There are 15 crystals of three elements to choose from, and the one wanted has a band gap of 1.9 eV, to within 0.1 eV. Its band gap is found by calculations with vdW-DF-cx in SIESTA, done for one candidate after another. Before these calculations, the crystal structures were relaxed with HSE06, which is another method.

Each candidate's mean atomic mass is known in advance and appears in the table below.

\begin{tabular}{lrr}
\hline
candidate & structure & mean atomic mass (u) \\
\hline
ScBN2 & P3m1 & 20.95 \\
SrMg2As2 & P-3m1 & 57.21 \\
ZnSnP2 & I-42d & 61.51 \\
Mg2Hg3Te5 & I-4m2 & 128.84 \\
BiFeO3 & R3c & 62.56 \\
CdZnS2 & I-42d & 60.48 \\
CaPb2O5 & C2/c & 66.81 \\
Ta3NbO10 & Cm & 56.84 \\
SnPbO3 & I4/mcm & 74.78 \\
Mg2Cd3Te5 & I-4m2 & 102.38 \\
CaSi2O5 & C2/c & 22.03 \\
CaSn2O5 & C2/c & 44.69 \\
GaInP2 & P3m1 & 61.62 \\
Cd2SeS & I-42d & 83.96 \\
CaGe2O5 & C2/c & 33.17 \\
\hline
\end{tabular}

Earlier results for crystals of three elements show that those with a higher mean atomic mass mostly have a lower value of the band gap. This was used to guide the choice of candidates. CaGe2O5 is calculated first, with a result of 2.7 eV. This is too high, so the next candidate has a higher mean atomic mass: Ta3NbO10, with 56.84 u. It gives 1.9 eV. The result is within the tolerance, which means this crystal is the answer, found after two runs.